### Which of the films with (101) faces has the wanted work function

Below, 11 films with (101) faces are examined one at a time until one has a work function within 0.1 eV of 3.2 eV. Each work function is calculated with r2SCAN in the unnamed plane-wave code.

For each candidate, the mean nearest-neighbour distance from earlier calculations is as follows.

| candidate | crystal structure | film | mean nearest-neighbour distance (Å) |
|---|---|---|---|
| Th2Ag(101) | I4/mcm | 11.3 Å | 3.09 |
| Zr2TaGe2(101) | P4/mbm | 9.9 Å | 2.66 |
| V8Au(101) | I4/mmm | 11.6 Å | 2.46 |
| Y2BiO2(101) | I4/mmm | 3.7 Å | 2.34 |
| In2Ag(101) | I4/mcm | 8.9 Å | 2.87 |
| Ba2YCu3O6(101) | P4/mmm | 3.7 Å | 2.00 |
| Ti5AlSb2(101) | I4/mcm | 4.6 Å | 2.69 |
| NiRuSi4(101) | P4/mmm | 15.9 Å | 2.31 |
| TaMoN(101) | P4/nmm | 5.7 Å | 2.10 |
| CoIrSi4(101) | P4/mmm | 6.4 Å | 2.29 |
| Th2Al(101) | I4/mcm | 13.5 Å | 3.07 |

Among films with (101) faces, a larger mean nearest-neighbour distance has mostly gone with a smaller work function in earlier results. We use this to pick the next candidate.

Starting with Zr2TaGe2(101), we obtain 3.8 eV.

The result lies above the target, so the search moves to a larger mean nearest-neighbour distance. Th2Al(101), at 3.07 Å, gives 3.1 eV.

This is the crystal we were looking for, and the search ends here.